Dependence of the mean nearest-neighbour distance of Al2NiCu (P4/mmm) on biaxial strain in the (100) plane

The search described here concerns the biaxial strain in the (100) plane at which the mean nearest-neighbour distance of Al2NiCu (P4/mmm) attains 2.5175 Å, allowing a deviation of 0.0003 Å. It relies on calculations with PBE, run in SIESTA. For this purpose, computations are limited to the values -1, -0.5, 0, +0.5 and +1 %.

At 0 %, the first run produces a value of 2.5197 Å. It is known that stretching a crystal usually moves its atoms apart. As the value at this stage is too high, the search proceeds to -1 %, which gives 2.5174 Å. This value lies within the tolerance, and the search concludes. Interpolation between the runs places the exact value of 2.5175 Å at about -0.957 %.